This section determines the pressure required for TaNbTl2S5O (Pmmm) to reach a lattice parameter c of 9.6597 Å within 0.0050 Å. All runs were performed in VASP at the PBEsol level. Calculations are available only at 0, 1, 2 and 3 GPa.

The search was started at 0 GPa, where a value of 9.6961 Å was obtained. As the result is too high and pressure usually shortens the lattice parameters, the search was moved accordingly. With 1 GPa, 9.6619 Å was obtained. At 1 GPa, the result of 9.6619 Å satisfies the target of 9.6597 Å. In total, two runs were needed.